Selecting among crystals of space group Amm2 by Debye temperature

Which of 12 crystals of space group Amm2 has a Debye temperature of 819.55 K, within 20.00 K? The Debye temperature is determined for one candidate at a time with UPET using PET-OMAD-S.

The following table records the mean atomic mass, already known for every candidate.

| candidate | mean atomic mass (u) |
|---|---|
| AlIn3Sb2P2 | 84.61 |
| Ti3Ta3Si4 | 79.88 |
| HfTiSi4 | 56.45 |
| Ti2NbCN2 | 38.11 |
| Y2GaSn2As | 93.31 |
| AlIn2BSb2As2 | 82.60 |
| IrMoO5 | 52.60 |
| Sc6AlGa3N10 | 32.30 |
| KBC7 | 14.89 |
| TaNbAl6 | 54.47 |
| LaHfPt2 | 176.89 |
| CsK5S6 | 43.40 |

Earlier results for crystals of space group Amm2 show that those with a higher mean atomic mass mostly have a lower Debye temperature, and this trend guided the choice of candidates.

The first candidate is AlIn3Sb2P2, whose Debye temperature comes out as 240.04 K.

Since the target is undershot, the next candidate is KBC7, whose mean atomic mass is lower at 14.89 u, and it returns 825.83 K.

After two runs, KBC7 is found to meet the target, with 825.83 K.